Problem: find a crystal among 14 crystals of space group Pmm2 with a Young's modulus of 102.24 GPa, within 10.00 GPa. Method: calculate the Young's modulus with MACE-MPA-0 in MACE, candidate by candidate.

The table below lists the volume per atom of every candidate, taken from earlier calculations.

| candidate | volume per atom (Å³) |
|---|---|
| Co6NiRu | 11.32 |
| In3Cu3Sb2 | 22.93 |
| TiNbV2Si8 | 13.71 |
| RbTiSeO | 26.52 |
| ScHf2Nb | 21.36 |
| K2La2BiSb | 36.39 |
| TiTaAl4Co6 | 12.38 |
| Ni4BiAs3 | 15.79 |
| Al3InSbAs2P | 25.46 |
| MnCoCuPd | 13.24 |
| Ru5Re3 | 14.30 |
| CoAg2Sn | 17.02 |
| Al2GaIn3Sb3As3 | 29.55 |
| TiWC2 | 10.46 |

Among crystals of space group Pmm2, a larger volume per atom mostly goes with a lower Young's modulus, according to earlier results. We use this to choose the next candidate.

First, RbTiSeO is calculated. The result is 28.21 GPa.

This is too low, so the next candidate should have a smaller volume per atom: ScHf2Nb, with 21.36 Å³. It gives 99.19 GPa.

Since this result lies within the tolerance, this crystal is the one sought.